Using PBEsol+D3(BJ) in GPAW 26.7.0, we calculate the band gap of 12 crystals of space group Pm one after the other until one of them comes within 0.07 eV of 2.81 eV. We took the structures as relaxed with PBEsol and did not relax them again.

The mean atomic mass is known beforehand for all candidates and is given in the following table.

```
candidate	mean atomic mass (u)
Ga2SbN	68.8
Ga4SeS3	56.8
Al4SbAs2P	51.3
Ga3In3Sb3As2P	91.6
Ga2PN	46.1
Ge2SiN4	32.8
MgZn8CdSe10	72.5
Al2GaInN4	36.8
Al2InSbN4	43.3
Ga2AsN	57.1
Mg3Zn4CdO8	35.9
GaInSbP	84.3
```

In crystals of space group Pm, as earlier results show, the band gap mostly decreases as the mean atomic mass becomes higher. This served as our guide in the search.

The first candidate is Ga2AsN, and its band gap comes out as 0.00 eV.

The last result falls short, so we go to Ge2SiN4, where the mean atomic mass is lower (32.8 u). The calculation gives 2.85 eV.

This crystal therefore meets the requirement, which completes the search after two runs.